At which pressure does the band gap of MnI2 (CdI2 type) reach 2.735 eV, within 0.050 eV? We answer this with HSE06 calculations in VASP 6.6.1. The structures used here come from an earlier relaxation with rev-vdW-DF2. The settings you can choose from are 0, 2, 4, 6 and 8 GPa, and nothing in between can be run.

The calculation at 0 GPa comes out at 3.129 eV. With 2 GPa, the next run gives 2.853 eV. This is the only direction left, because the first run used the last setting at one end of the range and its value was too high. That moved toward the target, but not far enough. The next run is further on, at 6 GPa, and gives 2.407 eV. The target lies between the results at 2 GPa and 6 GPa, so the next run is at 4 GPa, between the two. It gives 2.619 eV. The target of 2.735 eV sits between the results for 2 GPa and 4 GPa, but no setting lies between these two, and neither result is within the tolerance. The closest is 4 GPa, with 2.619 eV. A straight line through both results hits the target at about 3.0 GPa.